**Which of the crystals of four elements has the wanted minimum direct gap**

The question is this. Which of 12 crystals of four elements has a minimum direct gap of 0.73 eV, within 0.05 eV? The minimum direct gap is calculated for one candidate at a time, with SCAN in VASP. The crystal structures had been relaxed beforehand with r2SCAN+rVV10. The mean atomic mass requires no new calculation. The table shows it for every candidate.

```
candidate	structure	mean atomic mass (u)
ScGeSbS4	R3m	52.5
HfTi2GeO8	Pmm2	39.6
SrSnBr2O2	P4mm	66.4
GaB2PN2	Amm2	25.1
WMo3Te5S3	Cm	100.5
Ge4SnTe4Se	R3m	99.9
MgCdSn2O4	P4mm	54.8
ScGeSbSe4	R3m	79.3
Ge4TeSe2S	Pm	76.0
InGeSbTe4	R3m	117.1
Ni2P2Se3S3	R3	51.2
GeSnTeS	R3m	87.8
```

For crystals of four elements, earlier results indicate that the mean atomic mass and the minimum direct gap tend to move in opposite directions. This informs which candidate to try.

The starting candidate is GaB2PN2. The value obtained is 1.27 eV.

The result lies above the target. We therefore turn to a crystal with a higher mean atomic mass: HfTi2GeO8, at 39.6 u. Its value is 2.73 eV.

This result for HfTi2GeO8 runs against the rule of thumb. Other factors besides the mean atomic mass play a part. The search proceeds. To lower the result, we pick InGeSbTe4, whose mean atomic mass is higher at 117.1 u. The calculation gives 0.71 eV.

With this result the target is met. The search ends here.